We search for the strain along [100] under uniaxial stress that brings the band gap of YNbO4 (C2/c) to 3.431 eV, allowing 0.006 eV, using PBEsol in VASP 6.6.1. The setting can take the values -2.4, -1.6, -0.8 and 0 %, and runs at intermediate settings are not possible.

Starting from 0 %, the calculation returns 3.547 eV. Run one was made at the edge of the available settings. Its value was too high, which leaves settings on one side only. Setting -1.6 % comes next and gives 3.469 eV.

A linear estimate from the last two runs puts the target near -2.38 %. We run at -2.4 %, the closest available setting, and obtain 3.432 eV. This is within the tolerance, so the search stops here.